There are 11 crystals that contain oxygen to choose from. The aim is a mean nearest-neighbour distance of 2.31 Å, within 0.02 Å. Candidates are calculated one after the other with r2SCAN in the unnamed code.

We already know the mean atomic mass of all candidates. It is listed below.

```json
[
  {"candidate": "MgHfO3", "structure": "P4mm", "mean atomic mass (u)": 50.16},
  {"candidate": "CdSn2O3", "structure": "C2/m", "mean atomic mass (u)": 66.30},
  {"candidate": "LiNbO3", "structure": "R3c", "mean atomic mass (u)": 29.57},
  {"candidate": "ZrTiPb2O6", "structure": "Pmm2", "mean atomic mass (u)": 64.95},
  {"candidate": "SrCaZrTiO6", "structure": "P-42_1m", "mean atomic mass (u)": 36.28},
  {"candidate": "Cd5S4O", "structure": "I-4m2", "mean atomic mass (u)": 70.63},
  {"candidate": "K2TaSbO6", "structure": "Fm-3m", "mean atomic mass (u)": 47.69},
  {"candidate": "K2Sn2O3", "structure": "R-3m", "mean atomic mass (u)": 51.94},
  {"candidate": "CdCuPb2O4", "structure": "P4/mmm", "mean atomic mass (u)": 81.79},
  {"candidate": "CO2", "structure": "P6_422", "mean atomic mass (u)": 14.67},
  {"candidate": "MgBi2O6", "structure": "P4_2/mnm", "mean atomic mass (u)": 59.81}
]
```

Among crystals that contain oxygen, a higher mean atomic mass mostly goes with a larger mean nearest-neighbour distance. We use this to guide the search.

1. First, SrCaZrTiO6 is calculated. Its mean nearest-neighbour distance is 2.10 Å.
2. This is too low. The next candidate should have a higher mean atomic mass. We take K2Sn2O3, with a mean atomic mass of 51.94 u. It gives 2.31 Å.

The search is complete after two runs. This is the crystal sought.